**Biaxial strain in the (100) plane as a control on the minimum direct gap of W2Mo2TeSe7 (Pm)**

For W2Mo2TeSe7 (Pm), the goal is a minimum direct gap of 1.12 eV within 0.01 eV, and the biaxial strain in the (100) plane that gives it is sought through rev-vdW-DF2 calculations in VASP. Only the settings -1.5, -0.75, 0, +0.75 and +1.5 % were available for the runs.

The search begins at -0.75 %, with a result of 1.16 eV. The result lies above the target. To find out which way to move, the next run is made at -1.5 %, which gives 1.12 eV. Here the target of 1.12 eV is met within the tolerance, after two runs in total.